This section determines the biaxial strain in the (110) plane that brings the minimum optical phonon frequency of CuCl (zinc blende) to 210.2 cm⁻¹ within 0.4 cm⁻¹. The calculations use GFN1-xTB in tblite. We can run the calculation only at -1.5, -0.75, +0.75 and +1.5 %.

The first run, at +0.75 %, gives 214.1 cm⁻¹. This value is too high, and one run does not tell us which way to go, so we add a second run at -0.75 %. It gives 218.2 cm⁻¹. From a linear estimate through the last two points, the target lies at about +2.18 %. At +1.5 %, the closest available setting, the calculation gives 210.3 cm⁻¹. Here the result reaches the target of 210.2 cm⁻¹ within the tolerance, and the search ends.